### Screening crystals of space group P-43m by density

Among 9 crystals of space group P-43m, which one has a density of 5.22 g/cm³, to within 0.05 g/cm³? Each candidate is calculated in turn with PBE+D4, using CP2K.

Each candidate is listed below together with its mean atomic mass, which is known in advance.

\begin{tabular}{lr}
\hline
candidate & mean atomic mass (u) \\
\hline
Cd4SeS3 & 78 \\
Zn4S3O & 47 \\
NaCaIn3P4 & 59 \\
AlGa3Sb4 & 90 \\
Hg4Te3Se & 158 \\
Ga4AsP3 & 56 \\
Al3BAs4 & 49 \\
BaNaIn3P4 & 70 \\
Al3GaSb4 & 80 \\
\hline
\end{tabular}

Earlier results for crystals of space group P-43m show that those with a higher mean atomic mass mostly have a higher density, and we use this to guide the choice. First, Hg4Te3Se is calculated, giving a density of 7.68 g/cm³. Since the value is too high, we try AlGa3Sb4, whose mean atomic mass is lower at 90 u. The result is 5.19 g/cm³. This is the crystal we were looking for, so the search stops here.